For NiAs (NiAs type), the pressure is varied until the density comes to 8.22 g/cm³ within 0.02 g/cm³. Runs use VASP 6.6.1 with PBEsol. Runs are possible only at 0, 2.5, 5, 7.5 and 10 GPa.

The first run, at 0 GPa, gives 7.99 g/cm³. It is known that pressure raises the density. As the value so far is too low, 5 GPa is chosen next and yields 8.23 g/cm³. The tolerance is met, which completes the search after two runs.